We want the share of S replaced by Se at which SiS2 (CdI2 type) has a volume per atom of 18.36 Å³. A deviation of up to 0.20 Å³ is acceptable. The calculations use HSE06+D3 in VASP 6.6.1. Only the settings 0, 25, 50, 87.5 and 100 % are available for the calculations.

We begin at 100 %. The result is 21.60 Å³. The first setting lies at the end of the range. Its value is too high. So the search continues on the one side that is left, with 87.5 %. This gives 21.20 Å³. We are closer, but still short of the target. We push on to 50 % and get 20.02 Å³. The value moved toward the target without reaching it. So we go further, to 0 %. The result is 18.29 Å³. This is within the tolerance. The search ends here. For exactly 18.36 Å³, interpolation between the runs suggests about 2.0 %.